This section seeks the biaxial strain in the (001) plane that brings the volume per atom of ZnTe (zinc blende) to 29.31 Å³, within 0.03 Å³. The calculations are done with PBE in Quantum ESPRESSO 7.5. Within this work, runs are possible at -0.75, 0, +0.75 and +1.5 % and at no other settings.

Starting at 0 %, the calculation gives 29.53 Å³.

It is known that stretching a crystal usually gives it more volume. With the present value too high, the next run therefore uses −0.75 %, which yields 29.32 Å³.

The tolerance is satisfied at this point, which concludes the search.